Here I looked for the strain along [010] under uniaxial stress that gives LuSbAs (C2) a uniaxial stress of -5.3 GPa, allowing a deviation of 0.4 GPa. All runs used PET-OMat-S in UPET. Since the calculations can only be done at -3, -1.5, +1.5 and +3 %, the question really comes down to which of these settings gets closest.

I started at -1.5 %, which gives -2.3 GPa. The current result is too high, and more stretching needs more tensile stress. Putting those two together, the next setting to try was -3 %. It gave -5.2 GPa. Since this is within the tolerance, the search is finished, with two runs in total.